# Solution: choosing one of the crystals of space group R3m that contain hydrogen by its band gap

I search 9 crystals of space group R3m that contain hydrogen for a band gap of 0.49 eV, allowing 0.10 eV. One candidate at a time, I compute the band gap with PBEsol in Quantum ESPRESSO. Here is the mean nearest-neighbour distance of each candidate as known from earlier calculations.

\begin{tabular}{lr}
\hline
candidate & mean nearest-neighbour distance (Å) \\
\hline
IrHS2 & 1.808 \\
BaAsH & 2.005 \\
BaPH & 1.912 \\
SrPH & 1.861 \\
Hg2PH & 2.134 \\
SrAsH & 1.955 \\
KHO & 1.499 \\
NaHO & 1.399 \\
LiHO & 1.308 \\
\hline
\end{tabular}

I choose using a trend from earlier results for crystals of space group R3m that contain hydrogen: where the mean nearest-neighbour distance is larger, the band gap is mostly smaller.

1. The first candidate is NaHO. Its band gap is 3.35 eV.
2. The result is above the target. Next I try SrPH, whose mean nearest-neighbour distance is larger (1.861 Å), and obtain 0.60 eV.
3. The straight line through the last two results crosses the target at a mean nearest-neighbour distance of about 1.879 Å. I therefore calculate BaPH (1.912 Å), which gives 0.60 eV.
4. The value is too high, so the next candidate is SrAsH, with a larger mean nearest-neighbour distance of 1.955 Å. It yields 0.44 eV.

That matches the target of 0.49 eV within the tolerance, so I stop here.